### ZrTiGe2O6 (I4mm): minimum direct gap as controlled by pressure

Using r2SCAN in VASP 6.6.1, the pressure was adjusted from run to run to bring the minimum direct gap of ZrTiGe2O6 (I4mm) to 2.442 eV, within 0.030 eV. The calculations use structures previously relaxed with a different method, PBEsol. The available settings are limited to 0, 5, 10 and 15 GPa.

The search begins at 0 GPa, which yields 2.976 eV. The first run used a setting at one end of the available range, and its value was too high. Only settings on one side therefore remain, and the next is 10 GPa, which gives 2.511 eV.

Still short of the target, though heading the right way. Continuing to 15 GPa gives 2.427 eV. As this is close enough to the target of 2.442 eV, no further runs were needed. By interpolation, the value of exactly 2.442 eV corresponds to roughly 14.11 GPa.